At what biaxial strain in the (010) plane does the density of Sc2AlInN4 (P2/m) reach 5.673 g/cm³, within 0.010 g/cm³? To be settled by PET-OMAD-S calculations in UPET. Possible settings for the runs: -3, -2, -1 and 0 % only.

Run 1, at 0 %, gives 5.509 g/cm³. The result is too low, and stretching a crystal usually lowers its density. Moved to −1 % accordingly, which gives 5.589 g/cm³. A straight line through the last two runs reaches the target at about −2.0 %. Nearest available setting is −2 %, which gives 5.670 g/cm³. That meets the target of 5.673 g/cm³ within tolerance. No further runs needed.